Which of 11 crystals of space group Cm has a mean nearest-neighbour distance of 1.679 Å, within 0.010 Å? Candidates were calculated one at a time with rigid-ion Morse in LAMMPS.

For all candidates the mean atomic mass was known in advance:

```
candidate     mean atomic mass (u)
ZnGeO3                          37
Al2SiSnO7                       28
MgZn6O7                         38
Mg2Zn2SiGeO8                    29
ZnSnO3                          46
ZnSiO3                          28
MgZnSn2O6                       42
GeSn3O8                         46
MnZn5O6                         40
Al2SiGeO7                       24
Mg2Zr3TiO10                     33
```

Previous results for crystals of space group Cm indicated that the mean nearest-neighbour distance mostly rose with the mean atomic mass, those with a higher mean atomic mass having a larger mean nearest-neighbour distance. The search followed this.

First, ZnGeO3 was calculated: 1.825 Å. The value was above the target. A lower mean atomic mass was needed, and ZnSiO3, at 28 u, gave 1.749 Å. Being too high, the result pointed to a lower mean atomic mass. Al2SiGeO7 (24 u) was calculated next and gave 1.679 Å. This one fell within the tolerance and was taken as the result of the search for 1.679 Å.